### Band gap of ZrSeS (P3m1) as a function of number of layers

This section determines the number of layers at which the band gap of ZrSeS (P3m1) reaches 0.519 eV, within 0.010 eV, using PBE+D3(BJ) calculations in VASP 6.6.1. Calculations are available only at the settings 1, 2, 3 and 5 layers.

A first calculation at 5 layers yields 0.428 eV. The value from the first run, made at the end of the available range, is too low. The search accordingly moves to the settings that remain on one side, beginning with 3 layers, which gives 0.478 eV.

Continuing in the same direction, the next run at 2 layers gives 0.524 eV. This is within the tolerance, and the search ends after three runs.